Goal: among 12 crystals that contain selenium, one with a band gap of 1.439 eV, within 0.100 eV. Candidates run one by one with HSE06 in VASP 6.6.1. The input structures are r2SCAN relaxed structures. Mean atomic mass is known for all candidates and listed here:

\begin{tabular}{lr}
\hline
candidate & mean atomic mass (u) \\
\hline
CdHg3Se4 (Cm) & 128.76 \\
Cd3SeS2 (P3m1) & 80.05 \\
AgPSe (Pnma) & 72.61 \\
GeSn3Se4 (Imma) & 93.08 \\
NaIn2CuTe2Se2 (C2) & 91.16 \\
Mg4Se3O (Pm-3m) & 43.77 \\
BiSbTe2Se (Cm) & 132.98 \\
Pb4Te2SeS (C2/m) & 149.38 \\
NbCu3Se4 (I-42m) & 74.93 \\
ZrZnCu2Se4 (I-4) & 74.95 \\
ZnPbSe2 (P4/mmm) & 107.63 \\
Mg6SeS5 (P-62m) & 32.09 \\
\hline
\end{tabular}

Among crystals that contain selenium, a higher mean atomic mass has mostly gone with a smaller band gap in earlier results. The choice follows this.

Beginning with CdHg3Se4, the result is 0.238 eV.

The result is too low, so NaIn2CuTe2Se2 follows, its mean atomic mass lower at 91.16 u. Result 1.214 eV.

The last two results, joined by a straight line, reach the target at a mean atomic mass of approximately 82.49 u. The next candidate is therefore Cd3SeS2 (80.05 u), giving 1.705 eV.

The search ended without a match after three runs. From the results so far and the search rule, the wanted crystal should have a mean atomic mass between 80.05 u and 91.16 u, but no untried candidate falls in that range. The closest result was that of NaIn2CuTe2Se2, at 1.214 eV.